**Searching among crystals of three elements for a target band gap**

Among 13 crystals of three elements, we look for one with a band gap of 0.647 eV, within 0.100 eV. Each candidate is calculated in turn, using G0W0@PBE in VASP. The crystal structures had been relaxed beforehand with a different method, r2SCAN.

We already have the mean atomic mass for all candidates. These values are listed here.

\begin{tabular}{lr}
\hline
candidate & mean atomic mass (u) \\
\hline
MgGeN2 (P3m1) & 31 \\
CaZrO3 (cubic perovskite) & 36 \\
CaTiO3 (P4mm) & 27 \\
GaAlSb2 (P3m1) & 85 \\
Li2AgSb (F-43m) & 61 \\
V2Cd2O7 (C2/m) & 40 \\
ScNbO4 (P-4m2) & 34 \\
YIn5N6 (P-3m1) & 62 \\
LiAsSe2 (Cc) & 60 \\
AlGaS3 (R3c) & 39 \\
CuRhO2 (R-3m) & 50 \\
KNbO3 (P4mm) & 36 \\
CsCdCl3 (cubic perovskite) & 70 \\
\hline
\end{tabular}

In earlier results for crystals of three elements, candidates with a higher mean atomic mass have mostly had a smaller band gap, which points the search in a useful direction. The search begins with KNbO3, which gives 2.791 eV. That is too high, so next we take a crystal with a higher mean atomic mass: YIn5N6, whose mean atomic mass is 62 u. It gives 0.809 eV. The value exceeds the target, so we turn to a crystal with a higher mean atomic mass. For CsCdCl3, at 70 u, the result is 3.450 eV. Here the rule of thumb fails, since CsCdCl3 moves the result away from the target. We bear in mind that the mean atomic mass is not all that counts and continue. To bring the value down, we pick GaAlSb2, whose mean atomic mass of 85 u is higher. This yields 0.713 eV. So this crystal is the answer, matching 0.647 eV closely enough.